Which of 12 crystals that contain iridium has a density of states near the Fermi level of 0.535 states/eV per atom, to within 0.030 states/eV per atom? To answer this, the density of states near the Fermi level is calculated for individual candidates in turn, using PBE in CP2K 2026.2.

The candidates and their mean nearest-neighbour distance, as obtained in earlier calculations, are listed in the table below.

| candidate | structure | mean nearest-neighbour distance (Å) |
|---|---|---|
| IrW | Pmma | 2.730 |
| Ba2SrIrO6 | Fm-3m | 2.213 |
| Al3Ir | P6_3/mmc | 2.521 |
| TiAgIrMo | Pmm2 | 2.773 |
| TiIrSi2 | Pmn2_1 | 2.518 |
| CoNi2IrSi4 | Pm | 2.314 |
| Al3Ir | C2/m | 2.617 |
| IrTe2 | Pnnm | 2.713 |
| TiNbAl3IrRu4 | Amm2 | 2.588 |
| RhIrO4 | Cmmm | 1.965 |
| MnIr | P4/mmm | 2.623 |
| Pd3Ir | Cu3Au type | 2.774 |

The selection relies on a trend seen in earlier results for crystals that contain iridium: those with a larger mean nearest-neighbour distance mostly have a higher density of states near the Fermi level.

1. The search begins with IrW. Its density of states near the Fermi level is calculated as 0.615 states/eV per atom.
2. The result lies above the target, so IrTe2 is taken next because of its smaller mean nearest-neighbour distance of 2.713 Å. It gives 0.823 states/eV per atom.
3. Against the expected tendency, IrTe2 gives a result further from the target. The mean nearest-neighbour distance evidently does not determine the outcome on its own, and the search proceeds. With the result too high, a candidate with a smaller mean nearest-neighbour distance is selected, namely TiIrSi2 at 2.518 Å. It yields 0.530 states/eV per atom.

This is the crystal that was sought, and the search ends.